Calculations with LDA in VASP were used to determine at which biaxial strain in the (0001) plane the minimum direct gap of MgZnSe2 (R3m) came to 1.53 eV, within 0.01 eV. Only the settings -0.75, 0, +0.75 and +1.5 % were available for the runs.

Starting at 0 %, the first result was 1.58 eV.

Too high a value had been obtained, and with only one run the direction was unclear. At +1.5 %, the second run gave 1.43 eV.

A linear estimate from the last two runs put the target at about +0.50 %, so the next run was made at the nearest available setting, +0.75 %. It gave 1.53 eV.

That value was close enough to 1.53 eV, and no further runs were made. In total the search took three runs.